We're searching for the shear strain between [100] and [010] that gives Al4Ga2Sb3As3 (Cm) a minimum direct gap of 0.23 eV, plus or minus 0.01 eV, by running PBEsol in GPAW 26.7.0 at several settings. Runs exist for 0, +2.25, +4.5 and +6.75 %. Those are the only settings we can pick from.

Our first setting is +4.5 %, and it gives 0.30 eV.

We're above the target, and from one run we can't see which way to go. The next run, at 0 %, gives 0.38 eV.

A straight line through the last two results hits the target at roughly +8.4 %. The nearest setting to that is +6.75 %, which gives 0.23 eV.

At +6.75 %, with 0.23 eV, we're within the tolerance, and we can stop after three runs.